## Band gap of CsKAgBiBr6 (F-43m) as a function of share of Br replaced by I

For CsKAgBiBr6 (F-43m), we look for the share of Br replaced by I that gives a band gap of 0.69 eV within 0.01 eV. The band gap is calculated with PBEsol+D3, using GPAW 26.7.0. The crystal structures were relaxed beforehand with a different method, PBEsol. The available settings are 0, 33.3, 66.7, 83.3 and 100 %. Values between them cannot be run.

The first setting tried is 66.7 %, which gives 0.73 eV.

The result is too high, and one point does not give a direction. A second run at 100 % gives 0.61 eV.

The linear estimate from the last two runs is about 78 %. At 83.3 %, the nearest available setting, the result is 0.66 eV.

Here the search stops without success. The closest result is 0.66 eV, from 83.3 %. It is one of two neighbouring settings, 66.7 % and 83.3 %, whose results lie on either side of the target of 0.69 eV. Neither is within the tolerance. A straight line between these two results meets the target at about 76 %.